Finding the share of Ag replaced by Ni that gives In2Ag (I4/mcm) its wanted density of states near the Fermi level

Calculations with PBEsol in VASP tell us at which share of Ag replaced by Ni the density of states near the Fermi level of In2Ag (I4/mcm) equals 0.486 states/eV per atom within 0.006 states/eV per atom. PBE provides the relaxed crystal structures that these calculations start from. The available runs use 0, 25, 50, 75 and 100 %, and nothing lies in between.

The first run, at 0 %, gives 0.401 states/eV per atom. The search starts at the end of the available range, but the value there is too low. As a result, every remaining candidate lies on one side, and 50 % comes next. It yields 0.482 states/eV per atom. With this value inside the tolerance, no further run is needed.